At what biaxial strain in the (110) plane does the maximum atomic spin moment of CrWO4 (P-42_1m) reach 1.47 μB, within 0.02 μB? This is determined by calculations with PBEsol in VASP. Runs may be made at -1.5, 0, +1.5 and +3 %. No other settings are possible.

At +3 %, the first calculation yields 1.90 μB. The first value, obtained at the extreme setting, exceeds the target. Only one side is left open, and the next run, with 0 %, gives 1.58 μB. A straight line through the last two runs reaches the target at about −1.0 %. The nearest setting available is −1.5 %, which gives 1.47 μB. This agrees with the target of 1.47 μB within the tolerance. The search stops.